Calculations with LAK in VASP 6.6.1 were used to find the biaxial strain in the (0001) plane at which the minimum direct gap of TaCd2BiO6 (R-3) is 2.730 eV, within 0.003 eV. Geometries come from an earlier relaxation with PBE. There are no runs outside -3, -2, -1 and 0 %, so intermediate settings cannot be checked.

First run, at 0 %: 2.527 eV. Too low at the extreme setting means the remaining settings are all on one side. The next run uses -2 % and returns 2.730 eV. That is within the tolerance of the target, so the search stops here after two runs.